The target is an ionisation energy of 5.58 eV, with a tolerance of 0.04 eV. The candidates are 15 films that contain selenium. The ionisation energy comes from PBEsol calculations in Quantum ESPRESSO, one crystal at a time. The band gaps of the candidates come from earlier calculations. They are as follows.

| candidate | crystal structure | film | band gap (eV) |
|---|---|---|---|
| Mg3Hg2SeS4(11-20) | R3m | 8.2 Å | 1.539 |
| ZnCd3Se3S(010) | Cm | 8.3 Å | 1.700 |
| MgZn3CdSe5(11-20) | R3m | 8.2 Å | 1.934 |
| Zn5TeSeS3(100) | Imm2 | 7.9 Å | 1.498 |
| Zr3Se2O4(100) | – | 8 Å, Se at the surface | 1.827 |
| K3Ca3Se2C3O7F3(11-20) | – | 8 Å, Se at the surface | 2.856 |
| GeSb2Se4(11-20) | R-3m | 7.6 Å | 0.583 |
| GaTlSe2(100) | I4/mcm | 4.0 Å | 0.942 |
| BaTiAg2Se4(010) | I222 | 11.2 Å | 0.687 |
| Cd2HgTe2Se(11-20) | P3m1 | 9.0 Å | 1.023 |
| Zn4Se3S(10-10) | – | 14 Å, S at the surface | 1.674 |
| Cu2SiSeS2(010) | Imm2 | 22.0 Å | 0.317 |
| Sn5Se4S(11-20) | R-3m | 4.2 Å | 1.176 |
| Cd2Hg3Te3Se2(100) | Imm2 | 4.5 Å | 1.343 |
| Cd5SeS4(11-20) | R3m | 8.3 Å | 1.562 |

Within films that contain selenium, the ionisation energy is mostly higher where the band gap is larger. Earlier results show this trend. It guides which candidate comes next. The first candidate is BaTiAg2Se4(010). Its ionisation energy comes out at 5.48 eV. Too low. GaTlSe2(100) is chosen next for its larger band gap of 0.942 eV. The result is 5.56 eV. The search ends with this crystal, after two runs. Its result is within the tolerance.